The question is at which pressure the lattice parameter a of CoCu2Sn (Heusler) reaches 5.952 Å, within 0.006 Å. This can be answered with calculations using MACE-MPA-0 in MACE. The set of settings is fixed at 0, 2, 4 and 8 GPa, and runs outside that set are not possible.

A first run at 0 GPa comes out at 6.067 Å. The value so far is too high. Since pressure usually shortens the lattice parameters, the next setting to try is 4 GPa, which gives 6.005 Å. Fitting a straight line to the last two runs gives roughly 7.4 GPa. Taking the nearest available setting, 8 GPa, the result is 5.953 Å. That falls within the tolerance around the target, which ends the search.

Here are all the runs described above, in the order they were made:

```
pressure (GPa)	a (Å)
0	6.067
4	6.005
8	5.953
```